To find the share of As replaced by Sb at which Al5As4P (Imm2) has a Young's modulus of 79.1 GPa, within 1.0 GPa, a series of PBEsol calculations was run in VASP. Runs can be performed at 0, 25, 50, 75 and 100 %, and at no settings in between.

A first calculation at 0 % returns 103.3 GPa. The opening run sat at one end of the available settings, and the value it produced was too high. The remaining candidates all lie on one side, so 25 % comes next. Its result is 96.4 GPa.

The direction was correct, but the step fell short. Continuing to 50 % gives 90.2 GPa. A straight line through the last two runs reaches the target at about 95 %. The nearest available setting is 100 %, which gives 79.4 GPa. That value is close enough to the target of 79.1 GPa, and no further runs are needed.